To find a density of states near the Fermi level of 0.28 states/eV per atom within 0.02 states/eV per atom among 13 crystals of space group R-3m that contain nitrogen, we calculated the candidates one at a time with LDA in SIESTA 5.4.2. Earlier calculations have already provided the volume per atom for all candidates. They are:

| candidate | volume per atom (Å³) |
|---|---|
| Hf3TiN4 | 10.675 |
| Zr2CN | 12.140 |
| Nb5CN4 | 10.532 |
| ScHfN2 | 10.990 |
| ScTiN2 | 9.894 |
| Ca2N | 21.920 |
| Sc2CN | 11.525 |
| Zr2SeN | 15.548 |
| TiMo3N4 | 9.604 |
| RuMoN2 | 9.561 |
| Ta2Nb3N5 | 10.378 |
| Hf3Nb2N5 | 10.841 |
| TaV3N4 | 8.847 |

Since earlier results for crystals of space group R-3m that contain nitrogen show a larger volume per atom mostly going with a lower density of states near the Fermi level, the search follows that pattern when choosing candidates.

1. A first calculation for Zr2CN gives a density of states near the Fermi level of 0.25 states/eV per atom.
2. That is too low, so next comes a crystal with a smaller volume per atom: ScHfN2, at 10.990 Å³. It gives 0.22 states/eV per atom.
3. With ScHfN2, the result moved away from the target instead of toward it. The volume per atom isn't all that counts, so we go on with the search. Since that is too low, we pick TiMo3N4, whose volume per atom is smaller at 9.604 Å³. Its result is 0.54 states/eV per atom.
4. From the last two results, a straight line suggests a volume per atom of roughly 10.730 Å³. We try Hf3TiN4 (10.675 Å³), the nearest remaining, and get 0.30 states/eV per atom.

This is the crystal the search was after, found after four runs.